Which biaxial strain in the (001) plane brings Co3NiSi8 (Cmmm) to the wanted volume per atom?

We look for the biaxial strain in the (001) plane at which the volume per atom of Co3NiSi8 (Cmmm) reaches 12.306 Å³, within 0.010 Å³, and answer this with LDA calculations in VASP. We restrict the search to -0.5, 0, +0.5 and +1 %, since the setup allows runs at these settings only.

We begin with a run at +0.5 %, which gives 12.445 Å³. The current value is too high, and stretching a crystal usually gives it more volume. The next run therefore uses -0.5 % and returns 12.306 Å³. This falls within the tolerance, which completes the search in two runs.